Looking for the right volume per atom among crystals that contain manganese

The search is for one of 11 crystals that contain manganese with a volume per atom of 15.92 Å³, give or take 0.30 Å³. Each candidate is calculated in turn with PBE in GPAW 26.7.0. The table below gives the mean atomic mass, which is known for all candidates:

| candidate | mean atomic mass (u) |
|---|---|
| LaMnFe (Imma) | 83.2 |
| Mn2TeS (P-6m2) | 67.4 |
| Mn2ZnPt (P4mm) | 92.6 |
| MnFe2CoNi2 (P2/m) | 57.2 |
| Mn2CdHg (Heusler) | 105.7 |
| MnCuP (P-62m) | 49.8 |
| MnNiRhPb (F-43m) | 105.9 |
| Mn3Pt (Cu3Au type) | 90.0 |
| MnZn3 (P4/mmm) | 62.8 |
| MnFe6 (C2/m) | 55.7 |
| MnFe3 (P2/m) | 55.6 |

The choice is guided by a pattern seen earlier in crystals that contain manganese. Those whose mean atomic mass is higher mostly have a larger volume per atom.

MnFe6 goes first, and its volume per atom comes out at 11.42 Å³. That falls short of the target, which points to a higher mean atomic mass. The choice is Mn3Pt, with a mean atomic mass of 90.0 u, and it comes out at 12.12 Å³. The result is below the target, so we turn to a crystal with a higher mean atomic mass, namely MnNiRhPb (105.9 u), which gives 15.71 Å³. That matches the target of 15.92 Å³, so this crystal is the one the search was after.